The biaxial strain in the (001) plane that gives TiPtSn (half-Heusler) a chosen mean nearest-neighbour distance

The search varies the biaxial strain in the (001) plane until the mean nearest-neighbour distance of TiPtSn (half-Heusler) matches 2.6776 Å within 0.0020 Å, using PBEsol in VASP 6.6.1. Runs are possible at -3, -1.5, 0, +1.5 and +3 % only.

The initial setting is 0 %, and the result is 2.6649 Å.

The current value is too low. It is known that stretching a crystal usually moves its atoms apart. This points the search to +3 %, and the run there gives 2.6926 Å.

A linear estimate from the last two runs puts the target near +1.4 %. The run at +1.5 %, the closest setting available, gives 2.6779 Å.

This lies within the tolerance, so the search stops here.

All runs appear below in the sequence in which they were carried out.

| strain (%) | mean nearest-neighbour distance (Å) |
|---|---|
| 0 | 2.6649 |
| 3 | 2.6926 |
| 1.5 | 2.6779 |